Screening crystals that contain magnesium for a chosen density of states near the Fermi level

Target: a density of states near the Fermi level of 0.10 states/eV per atom (tolerance 0.01 states/eV per atom) among 11 crystals that contain magnesium. I run AM05 in VASP 6.6.1 on one candidate after another. I did not relax the structures with the method used for these numbers. They were relaxed with PBEsol first. I already have the mean atomic mass for each of them:

\begin{tabular}{lr}
\hline
candidate & mean atomic mass (u) \\
\hline
Mg2CdSnSe4 (P4/mmm) & 74.45 \\
MgGeAsP (R3m) & 50.71 \\
Mg2CdSnS4 (P4/mmm) & 51.00 \\
MgGa2AgGe2 (P3m1) & 69.48 \\
LiMgGa2Ge2 (P3m1) & 52.66 \\
MgZnGa2Ge2 (P3m1) & 62.40 \\
Mg2CuAuSi2 (F222) & 60.88 \\
Mg2CdSnO4 (P4/mmm) & 42.97 \\
Mg2MnZnO4 (P4mm) & 29.12 \\
NaMgGa2Ge2 (P3m1) & 55.33 \\
MgCuAg (Imma) & 65.24 \\
\hline
\end{tabular}

My choice follows earlier results for crystals that contain magnesium, in which a higher mean atomic mass mostly came with a higher density of states near the Fermi level.

1. I start with Mg2MnZnO4: 0.07 states/eV per atom.
2. Below target, so I go to Mg2CdSnO4, with a higher mean atomic mass of 42.97 u, and get 0.10 states/eV per atom.

This is the crystal sought. Search finished after two runs.